## Finding the strain along [100] under uniaxial stress that gives PbCl2 (Pnma) a chosen mean nearest-neighbour distance

This section looks for the strain along [100] under uniaxial stress that gives PbCl2 (Pnma) a mean nearest-neighbour distance of 2.8590 Å, allowing a tolerance of 0.0006 Å. The calculations were carried out with r2SCAN in the unnamed plane-wave code. Only a fixed set of settings was available for the calculations, namely -1.6, -0.8, 0, +0.8 and +1.6 %, so the answer has to be one of these.

The search began with a run at 0 %, giving 2.8532 Å. This is too low. One result is not enough to tell which way to move, so a second run was done at +0.8 %, and it gives 2.8502 Å.

The last two runs, joined by a straight line, point to about -1.55 %. At -1.6 %, the closest setting to that, the value is 2.8592 Å. The result is within the tolerance of the target, so the search finished after three runs.